Calculations with PBE in the unnamed plane-wave code determine which biaxial strain in the plane normal to [001] brings the volume per atom of Ti (hcp) to 16.80 Å³, within 0.04 Å³. The available settings are restricted to -3, -2.5, -1.5, 0, +0.5, +1, +1.5, +2, +2.5 and +3 %.

At 0 %, the first calculation yields 17.42 Å³.

The current value is too high. Since stretching a crystal usually gives it more volume, the next run moves to −3 %, which gives 16.81 Å³.

This is within the tolerance of the target, and the search stops after two runs.